Among 13 crystals that contain vanadium, we look for one with a formation energy of -0.48 eV/atom, within 0.10 eV/atom. The formation energy is calculated with PBE using VASP, for one candidate after another. The following table lists the candidates together with their mean atomic mass, which is already known.

```
candidate	mean atomic mass (u)
HoVPd (P-62m)	107.4
Ti3V3Tl2C2 (P-4m2)	72.9
V4CoGeB2 (I4/mcm)	44.6
TaNbV2O8 (Pm)	42.0
HfV3Si3Ge (Pm)	61.0
Nb2V2Fe2Sn5 (Ibam)	90.3
LaVBN (P4/nmm)	53.7
CaVPt (Pbcm)	95.4
Ti3VB4 (Pm)	29.7
V3Fe3B (Fd-3m)	47.3
TiNbV2O8 (Cmmm)	30.9
Sc2VCo2Si3 (Cmcm)	42.9
VCr3C4 (Pmmm)	31.9
```

For crystals that contain vanadium, a higher mean atomic mass has mostly gone together with a higher formation energy in earlier results. We use this to decide which candidate to try.

Our first choice is Ti3V3Tl2C2, and its formation energy turns out to be -0.25 eV/atom. This is too high, so a crystal with a lower mean atomic mass comes next: LaVBN, with 53.7 u. It gives -0.78 eV/atom. A linear estimate from the two most recent results suggests a mean atomic mass of roughly 64.6 u. The closest candidate left is HfV3Si3Ge, at 61.0 u, which yields -0.39 eV/atom. This crystal therefore meets the target, and the search stops after three runs.